Which biaxial strain in the (11-20) plane puts the minimum direct gap of AlN (wurtzite) where I want it

I want to find the biaxial strain in the (11-20) plane at which the minimum direct gap of AlN (wurtzite) reaches 4.27 eV, within 0.01 eV, using WC calculations in FLEUR. Geometries: relaxed earlier with r2SCAN, then kept fixed for these calculations. Runs are possible at -2.25, -1.5, -0.75 and 0 % and at no other setting.

I started at 0 % and got 4.17 eV.

My starting point was already at the end of the range, and the result there was too low. That leaves only one direction to go, so the next run was −1.5 %, which gave 4.27 eV. Good enough: the result is within tolerance, and I made two runs in total.